Screening crystals of space group Pmmm for a set mean nearest-neighbour distance

We search 8 crystals of space group Pmmm for a mean nearest-neighbour distance of 2.5520 Å, allowing 0.0300 Å either way. One candidate at a time, the mean nearest-neighbour distance is calculated with LDA in VASP.

We already know the mean atomic mass of all candidates, as the following table shows.

| candidate | mean atomic mass (u) |
|---|---|
| YAl3N4 | 28 |
| Rb4BrCl3 | 66 |
| CoNiO2 | 37 |
| Co4Ni3Cu | 59 |
| ZrWSi2 | 83 |
| Na3InSe2 | 57 |
| TiMoSi2 | 50 |
| Mn2NiAuO4 | 54 |

Among crystals of space group Pmmm, a higher mean atomic mass usually goes with a larger mean nearest-neighbour distance, according to earlier results. This helps us decide which candidate to try next.

First up is Na3InSe2. Its mean nearest-neighbour distance is 2.7283 Å. Too high. The next candidate should have a lower mean atomic mass, so we pick TiMoSi2, with 50 u, and get 2.5356 Å. That makes this crystal the one we wanted, and the search is done.